## A target ionisation energy among films with (110) faces

This section describes a search over 12 films with (110) faces. The target is an ionisation energy of 4.627 eV, with a tolerance of 0.090 eV, and each ionisation energy is computed with r2SCAN in VASP, one candidate at a time. Structural relaxation was done beforehand with PBEsol.

We start from results that are already available. Earlier calculations give the following values of band gap for the candidates.

| candidate | crystal structure | film | band gap (eV) |
|---|---|---|---|
| ZnSnSbAs(110) | – | 9 Å, As at the surface | 0.45 |
| NaPN2(110) | I-42d | 7.0 Å | 3.33 |
| KNaCl2(110) | – | 9 Å, Na at the surface | 4.92 |
| SiC(110) | zinc blende | 9.2 Å, H-capped | 2.41 |
| SiGeO4(110) | I4_1md | 8.6 Å | 3.60 |
| LiZnP(110) | – | 8 Å, Li at the surface | 1.64 |
| CdS(110) | zinc blende | 12.4 Å | 1.97 |
| PbS(110) | rock salt | 18.8 Å | 0.28 |
| MgO(110) | rock salt | 7.4 Å | 2.47 |
| PbTe(110) | rock salt | 11.4 Å | 0.46 |
| InP(110) | zinc blende | 6.2 Å | 0.81 |
| Sb2AsS2(110) | C2/m | 7.3 Å | 1.25 |

In films with (110) faces, as earlier results show, the ionisation energy is mostly higher when the band gap is larger. This served as our guide in the search.

Our first candidate, CdS(110), gives an ionisation energy of 6.236 eV. To bring the value down, we take PbS(110), which has a smaller band gap (0.28 eV). This gives 4.251 eV. A linear estimate from the last two results gives a band gap of about 0.60 eV. The closest remaining candidate is PbTe(110), at 0.46 eV. It gives 4.635 eV. This crystal therefore meets the requirement, which completes the search after three runs.